Suppose we want the volume per atom of HfSiO4 (I4_1/amd) to be 10.69 Å³, give or take 0.03 Å³. What biaxial strain in the plane normal to [001] is needed? Calculations with PBEsol, using the unnamed plane-wave code, will tell us. Runs are possible at -2.52, -2.26, -0.59, 0 and +1.99 %, and at no other settings in between or beyond these.

At 0 %, the first run comes out at 10.77 Å³. So far the value is too high. Since stretching a crystal usually gives it more volume, the next setting to try is −0.59 %, which gives 10.68 Å³.

This is within the tolerance, so the search ends here. If we interpolate between runs, the value would be exactly 10.69 Å³ at roughly −0.524 %.